Among 11 crystals of four elements, we look for one whose formation energy equals -1.05 eV/atom within 0.10 eV/atom. VASP calculates the formation energy at the LDA level for one candidate at a time.

The following table gives the volume per atom of the candidates, taken from earlier calculations.

| candidate | structure | volume per atom (Å³) |
|---|---|---|
| V2CdHgO7 | C2 | 13.8 |
| Al3Ga3Sb5As | P3m1 | 27.4 |
| InSb3Te5Se | Pm | 29.5 |
| YSc2AlN4 | P2/m | 11.2 |
| Ca2ZrTiO6 | I4/m | 11.7 |
| SiGeSn6O16 | Pmmm | 11.0 |
| NbCrSiC | Pmm2 | 11.8 |
| ZrHfSi2O8 | I-4m2 | 10.6 |
| Ga3InSbP3 | R3m | 22.8 |
| Al2Ag2TeSe3 | C2 | 24.8 |
| HfSnTe2S2 | Pm | 26.5 |

Among crystals of four elements, those with a larger volume per atom mostly have a higher formation energy, according to earlier results. We use this to choose the next candidate. The first candidate is Ca2ZrTiO6, with a formation energy of -3.61 eV/atom. To raise the value, we pick a crystal with a larger volume per atom, Al3Ga3Sb5As at 27.4 Å³. It gives -0.14 eV/atom. A linear estimate places the target at about 23.3 Å³ in volume per atom, so we run Ga3InSbP3, whose volume per atom of 22.8 Å³ is nearest. The result is -0.23 eV/atom. The result exceeds the target. We move to a smaller volume per atom and take V2CdHgO7 (13.8 Å³), which yields -2.05 eV/atom. After four runs, the search stops with no hit. The rule that guides it points to a volume per atom from 13.8 Å³ to 22.8 Å³, and the remaining candidates all lie outside that window. Ga3InSbP3 comes closest, with -0.23 eV/atom.